**Density of Zn2SeS (P3m1) as a function of biaxial strain in the (0001) plane**

The aim is to find the biaxial strain in the (0001) plane at which the density of Zn2SeS (P3m1) reaches 4.750 g/cm³, within 0.020 g/cm³. This is determined from PET-OMat-S calculations in UPET. The available settings are limited to -4.5, -3, -1.5 and 0 %.

The initial run is at 0 %. It gives 4.585 g/cm³.

The next run uses -1.5 % and gives 4.685 g/cm³. It was chosen because the value so far is too low and stretching a crystal usually lowers its density.

The linear estimate from the last two runs is about -2.5 %. The closest setting that can be run is -3 %, and it gives 4.786 g/cm³.

Between -3 % and -1.5 % no further setting is available, and the target of 4.750 g/cm³ falls between their results. Neither is close enough. -3 % comes nearest with 4.786 g/cm³. A linear estimate puts the target at roughly -2.5 %.